## Finding a crystal with a given density of states near the Fermi level among crystals of space group R-3m that contain molybdenum

The task is to find, among 8 crystals of space group R-3m that contain molybdenum, a crystal whose density of states near the Fermi level is 0.65 states/eV per atom. A deviation of 0.01 states/eV per atom is allowed. The calculations use PBE in Elk, one crystal after another. The structures used here come from an earlier relaxation with PBEsol. The mean atomic mass of each candidate is already known. It is listed below.

| candidate | mean atomic mass (u) |
|---|---|
| Mo2N | 68.6 |
| CuMo | 79.7 |
| ZrMoSi2 | 60.8 |
| AgMo | 101.9 |
| IrMo | 144.1 |
| AlMo | 61.5 |
| RuMo | 98.5 |
| NiMo | 77.3 |

Earlier results for crystals of space group R-3m that contain molybdenum show that those with a higher mean atomic mass mostly have a higher density of states near the Fermi level. We use this to choose the next candidate.

First we calculate ZrMoSi2. This gives 0.63 states/eV per atom.

Too low. We move to a higher mean atomic mass and choose AlMo (61.5 u). This gives 0.64 states/eV per atom.

This is the crystal sought. We found it after two runs.